### Tuning the band gap of AlGaIn2S5O (Cm) by strain along [010] under uniaxial stress

We want the strain along [010] under uniaxial stress at which AlGaIn2S5O (Cm) has a band gap of 0.595 eV, with a tolerance of 0.010 eV. Each run is a PBEsol calculation in Quantum ESPRESSO. Runs can be done at -3.6, -2.4, -1.2 and 0 %, and at no other setting.

Run 1 is at 0 % and gives 0.675 eV. The result of the first run, made at the edge of the range of settings, was above the target. This leaves settings on one side only. Of these, -2.4 % is run next, with the result 0.513 eV.

A linear estimate from the last two runs puts the target near -1.2 %. We use the closest available setting, -1.2 %. It gives 0.599 eV. This is within the tolerance, so the search ends.